The question addressed here is what pressure gives CaSe (rock salt) a band gap of 3.52 eV, to within 0.03 eV. Each step is a calculation with G0W0@PBE, carried out in VASP. Before these calculations, all geometries had been optimised using PBEsol. The available settings are limited to 0, 2, 4 and 6 GPa.

Starting at 0 GPa, the value obtained is 3.60 eV.

The first run used a setting at one end of the available range, and its value was too high. Only settings on one side therefore remain, and the next is 2 GPa, which gives 3.47 eV. No setting meets the target. The results for the neighbouring settings 0 GPa and 2 GPa lie either side of 3.52 eV, but neither falls within the tolerance. The closer of the two is 2 GPa, at 3.47 eV, and a straight line between them reaches 3.52 eV at about 1.2 GPa.